The question taken up next concerns LiGaS2 (I-42d): which share of S replaced by Se gives it a Poisson's ratio of 0.3001, to within 0.0007? It is settled by calculations with SevenNet-0 in SevenNet. Calculations are available at 25, 50, 75 and 100 % and at no other settings.

We begin at 75 %, where the calculation yields 0.2931.

Because one result cannot indicate the direction, and this one lies below the target, a second point at 100 % is calculated. It comes out at 0.2997. The target of 0.3001 is thereby met within the tolerance, after two runs in all.